At what biaxial strain in the (0001) plane does the strain normal to the plane of Rh3Pb2S2 (R-3m) reach 1.517 %, to within 0.100 %? We answer this with calculations using r2SCAN in VASP. Only the settings -1.6, -0.8, +0.8 and +1.6 % are open to calculation, and no values in between can be tried.

Our first calculation is made at +1.6 %. It gives -1.393 %. So far the value is too low. Physics gives a clear hint here: a crystal that is stretched in a plane usually gets thinner across it. Following that hint, we move to -0.8 % and obtain 0.738 %. Drawing a straight line through the last two results, we expect the target at roughly -1.68 %. We run at -1.6 %, the closest available setting, and obtain 1.534 %. This is within the tolerance, and the search ends here after three runs.